## A wanted electron affinity and where to find it among single layers that contain sulfur

In this example we search 14 single layers that contain sulfur for an electron affinity of 4.88 eV, allowing 0.08 eV, and we calculate the electron affinity of one candidate at a time with PBEsol in SIESTA 5.4.2.

The following table summarises the band gap for all candidates, as obtained in earlier calculations.

```
candidate,band gap (eV)
Mo2TeS3,1.58
Ga4Te2SeS,1.53
ZrSn2S6,0.82
InS,1.96
WMo3S8,1.80
GaS,2.56
Bi2S3,1.04
BiSb3Se2S4,0.75
NbS2Br2,1.47
Hf2SnSe3S3,0.41
ZrHf2S6,1.02
ZrHfS4,1.01
ZrPtS4,1.11
PbS,1.58
```

Our choice is guided by earlier results for single layers that contain sulfur, in which a larger band gap mostly went along with a smaller electron affinity. Beginning with BiSb3Se2S4, we find an electron affinity of 5.17 eV. This is too high, so a crystal with a larger band gap is chosen next: ZrHfS4, with a band gap of 1.01 eV. It gives 5.26 eV. The rule of thumb fails for ZrHfS4, whose result lies further from the target, and this reminds us that the band gap is not the only influence. We carry on with the search. Since the result is too high, ZrPtS4 comes next. Its band gap of 1.11 eV is larger. The calculation gives 4.85 eV. With this result inside the tolerance, we have found the crystal we were looking for.